The question in this section is which of 14 crystals of space group Amm2 has a shear modulus of 50.71 GPa, to within 3.00 GPa. The shear modulus was calculated one candidate at a time with SevenNet-0 in SevenNet. The following table shows the mean nearest-neighbour distance of each candidate, which was obtained in earlier calculations.

```
candidate	mean nearest-neighbour distance (Å)
ScTaPb2O6	2.061
MgZnSi4O10	1.747
MgZnGe4O10	1.885
NiCu2Sn	2.599
KMgZn3AsO3	2.129
Ti3Al8W	2.707
Cd4TeSeS2	2.631
CoIr3Ru2	2.650
HfTi2NbPb4O12	2.047
V2AsPO8	1.684
MgZnSn4O10	2.043
Sc3CdAg2Sn3	2.867
ZnBe3O4	1.668
Al4SiSnO10	1.843
```

Previous results indicate that, for crystals of space group Amm2, those with a larger mean nearest-neighbour distance tend to have a lower shear modulus. I used this to select the candidates. I began with MgZnSi4O10, which gives 76.47 GPa. The value is above the target, so the next candidate has a larger mean nearest-neighbour distance. This is KMgZn3AsO3 (2.129 Å), which gives 23.21 GPa. Based on a straight line through the last two results, the mean nearest-neighbour distance needed is about 1.932 Å. The closest remaining candidate is MgZnGe4O10 (1.885 Å), giving 63.97 GPa. The last two results give a linear estimate of about 1.964 Å for the mean nearest-neighbour distance. Among those left, MgZnSn4O10 comes nearest at 2.043 Å, and its result is 48.34 GPa. This is within the tolerance, so this crystal is the one that was being looked for.